We want to find the pressure that brings the volume per atom of Al2CdS4 (I-4) to 21.264 Å³, give or take 0.100 Å³, using PBE in GPAW 26.7.0. Runs can be done at 0, 2, 4 and 6 GPa, but not at any setting in between or beyond.

The search begins at 0 GPa, with a result of 23.262 Å³. The value we have is too high, and we know that pressure lowers the volume per atom. That points us to 4 GPa. This run gives 21.307 Å³. That falls close enough to 21.264 Å³, and the search is done.